For KTaCu2Se4 (Ama2), the biaxial strain in the (010) plane is sought that brings the in-plane stress to 0.54 GPa, within 0.10 GPa, using r2SCAN calculations in VASP. Calculations are available only at -2, -1, +1 and +2 %.

Run one, at -1 %: -0.57 GPa.

So far the result is too low. Because more stretching needs more tensile stress, the search moves to +1 %. The result there is 0.51 GPa. The result lies close enough to 0.54 GPa, within the tolerance, and the search is complete.